### Share of S replaced by Te needed for a given refractive index at 589 nm in Cu2HgGeS4 (I-42m)

The aim is to find the share of S replaced by Te at which Cu2HgGeS4 (I-42m) has a refractive index at 589 nm of 3.119, within 0.040. Method: PBEsol in GPAW 26.7.0. Calculations can be done at 0, 25, 50, 75 and 100 % and at no other setting.

First run: 50 %, result 3.247. The value is above the target. With one run the direction is unknown, so a second run follows at 0 %. It gives 3.020.

A straight line through the last two runs reaches the target at about 22 %. The nearest available setting is 25 %, which gives 3.199. Between 0 % and 25 % the result crosses 3.119, yet neither setting lands within the tolerance. No setting in between is available. The nearest result is 3.199, from 25 %. Interpolating linearly gives about 14 %.